On the biaxial strain in the (0001) plane at which NaMoO3 (R-3c) attains a set volume per atom

Sought: the biaxial strain in the (0001) plane at which the volume per atom of NaMoO3 (R-3c) reaches 11.367 Å³, within 0.010 Å³. This is answered by calculations with PBEsol in VASP. Calculations are possible at -0.5, 0, +0.5 and +1 % and at no other setting.

First, 0 % is tried, giving 11.432 Å³.

So far the result is too high. It is known that stretching a crystal usually gives it more volume. The next setting was therefore -0.5 %, which gave 11.360 Å³.

The target is reached within the tolerance, and the search is stopped.

Interpolation between runs puts exactly 11.367 Å³ at about -0.451 %.